Selection of a crystal by density of states near the Fermi level among crystals that contain tantalum

This section searches 8 crystals that contain tantalum for a density of states near the Fermi level of 1.254 states/eV per atom, within 0.020 states/eV per atom. Calculations are done individually with Quantum ESPRESSO, using LDA. The input structures were relaxed with r2SCAN prior to this work.

Candidates and their known mean atomic masses:

```
candidate   structure  mean atomic mass (u)
Ta2Nb4C3         C2/m                 85.51
BaTaAsO2       P4/mmm                 85.04
TaW2Si6          C2/m                 79.68
Ta3Sn           Pm-3n                165.39
TiTaSi2Ge2         C2                 71.71
TaW2CN2          Amm2                 98.11
Ta3Ge5         P4/mmm                113.25
TaTeO            Cmmm                108.18
```

The selection uses a trend from earlier results for crystals that contain tantalum: where the mean atomic mass is higher, the density of states near the Fermi level is mostly higher. The first candidate is Ta2Nb4C3. Its density of states near the Fermi level comes out as 0.340 states/eV per atom. Too low. Moving to a higher mean atomic mass, the next run is Ta3Sn (mean atomic mass 165.39 u), with a result of 1.241 states/eV per atom. The crystal therefore matches the target, and no further candidates are needed.